# A search of crystals of space group C222 that contain oxygen for a prescribed band gap

This entry searches 10 crystals of space group C222 that contain oxygen for a band gap of 4.97 eV, allowing a deviation of 0.20 eV. Each candidate is calculated separately with r2SCAN in VASP 6.6.1. Listed below is the mean nearest-neighbour distance of each candidate, as found in earlier calculations.

| candidate | mean nearest-neighbour distance (Å) |
|---|---|
| MgZn5O6 | 1.970 |
| TiSi2O6 | 1.636 |
| ZrHf2TiO8 | 2.005 |
| HfSi2O6 | 1.649 |
| ZrTi3O8 | 1.946 |
| HfW3O8 | 1.986 |
| ZrHfTi2O8 | 1.985 |
| ZrSi2O6 | 1.653 |
| ZrHf2GeO8 | 1.974 |
| ZrHf2O6 | 1.940 |

For crystals of space group C222 that contain oxygen, previous results indicate that the band gap is mostly smaller where the mean nearest-neighbour distance is larger. The choice of the next candidate is based on this trend.

1. For ZrHf2GeO8, the first candidate, the calculation yields 4.59 eV.
2. The value lies below the target. The search therefore turns to ZrHf2O6, whose mean nearest-neighbour distance of 1.940 Å is smaller, and obtains 5.01 eV.

Its value lies within the tolerance, and this crystal is accordingly the one that was sought. The search required two runs.